Which of 14 crystals that contain nitrogen comes to a band gap of 4.05 eV, within 0.20 eV, was determined through successive PBEsol calculations in VASP 6.6.1, one candidate per run. The table below gives the known mean atomic mass of every candidate.

```
candidate  structure  mean atomic mass (u)
ScAlN2          P3m1                  25.0
Ga3AlN4           Pm                  36.5
Ga2PN            R3m                  46.1
ScAl3N4           P1                  22.7
BiN           P4/nmm                 111.5
AlN             R-3m                  20.5
BN               R3m                  12.4
MgIn2N2         R-3m                  56.4
GaN         P6_3/mmc                  41.9
Al3InN4           Pm                  31.5
TaN           P6/mmm                  97.5
Ga3InN4         P3m1                  47.5
Al2GaN3         Immm                  27.6
Ga2AsN           R3m                  57.1
```

Earlier results for crystals that contain nitrogen show that those with a higher mean atomic mass mostly have a smaller band gap, and this trend guided the choice. The first candidate is Ga3AlN4, whose band gap comes out as 2.38 eV. Too low a value calls for a lower mean atomic mass, so AlN, with 20.5 u, follows and gives 3.96 eV. Its result meets the target of 4.05 eV within the tolerance, which identifies it as the crystal sought.